**How the strain along [110] under uniaxial stress sets the minimum direct gap of Ba2TiSnO6 (P4/mmm)**

The question here is at which strain along [110] under uniaxial stress the minimum direct gap of Ba2TiSnO6 (P4/mmm) comes to 2.509 eV, to within 0.010 eV. Calculations with LAK in VASP are used to find it. Keep in mind that runs are possible at 0, +1.5, +3 and +4.5 % and at no other settings.

We start with 0 % and obtain 2.594 eV. Too high at the first, end-of-range setting. That leaves settings on one side only. The next, +3 %, gives 2.413 eV. If we draw a straight line through the last two results, it meets the target near +1.4 %. We therefore run at +1.5 %, the closest available setting, and obtain 2.506 eV. With this, the target of 2.509 eV is met within the tolerance, and we stop.

All runs described above are summarised in the next table, in the order in which they were made.

```
strain (%),minimum direct gap (eV)
0,2.594
3,2.413
1.5,2.506
```